The density of 12 crystals of space group P3m1 that contain phosphorus is not yet known. One with 5.332 g/cm³, within 0.080 g/cm³, is wanted. They are calculated one at a time with PET-MAD-S 1.6 in UPET 0.3.1. The candidates and their known mean atomic mass are as follows:

```
candidate	mean atomic mass (u)
AlB3AsP3	28.41
AlGaInP3	50.74
Al2GaAsP2	43.43
Ga3PN2	44.69
Al5InP2N4	30.64
Ga3InP4	55.99
InBPN	42.65
Li3LaSbP	52.08
AlGa5P6	46.79
AlIn5As2P4	72.90
In3As2P	87.55
Ga2InBi2P	117.20
```

Earlier results on crystals of space group P3m1 that contain phosphorus give a trend. Where the mean atomic mass is higher, the density is mostly higher. The choice of candidate follows it.

1. Li3LaSbP goes first and gives 4.238 g/cm³.
2. The result is below the target, so a crystal with a higher mean atomic mass comes next. This is In3As2P, with 87.55 u. Its result is 5.288 g/cm³.

This meets the target. In3As2P has 5.288 g/cm³, against 5.332 g/cm³.